## A target maximum zone-centre phonon frequency without LO shift among crystals of space group P4/mmm

Among 9 crystals of space group P4/mmm, which one reaches a maximum zone-centre phonon frequency without LO shift of 309.65 cm⁻¹ within 10.00 cm⁻¹? The maximum zone-centre phonon frequency without LO shift is calculated for a single candidate at a time, using PBEsol in the unnamed plane-wave code.

The table below gives the mean nearest-neighbour distance for each candidate, as obtained in earlier calculations.

| candidate | mean nearest-neighbour distance (Å) |
|---|---|
| HfVGe2 | 2.591 |
| Ta2Al5Ag | 2.747 |
| Nb2RuMo | 2.738 |
| TaVC2 | 2.148 |
| Al3CuRu2 | 2.542 |
| ZrVGe2 | 2.598 |
| Zr2TiAl | 2.990 |
| InP2BrO4 | 2.127 |
| Y2NiSiS6 | 2.386 |

Among crystals of space group P4/mmm, a larger mean nearest-neighbour distance has mostly gone together with a lower maximum zone-centre phonon frequency without LO shift in earlier results. This helps us decide which candidate to try.

Starting with Al3CuRu2, we get 377.16 cm⁻¹.

The value is too high. ZrVGe2 has a larger mean nearest-neighbour distance, namely 2.598 Å, so it comes next, giving 310.15 cm⁻¹.

This crystal meets the target of 309.65 cm⁻¹ within the tolerance, which ends the search after two runs.